### Finding the right biaxial strain in the (001) plane for a target maximum atomic spin moment of MnSi (P2_13)

Using PBEsol in the unnamed code, we search for the biaxial strain in the (001) plane that gives MnSi (P2_13) a maximum atomic spin moment of 0.802 μB, within a tolerance of 0.005 μB. Calculations can be done at -2.25, -1.5, -0.75 and 0 % and at no other settings.

A first run at 0 % comes out at 0.896 μB. We started at the edge of the range and landed too high. From here the search can only go one way, so we try −1.5 %. This gives 0.838 μB. Going by a straight line through the two latest runs, the target sits at about −2.43 %. We run at −2.25 % and obtain 0.799 μB. This lands close enough to 0.802 μB, and we stop.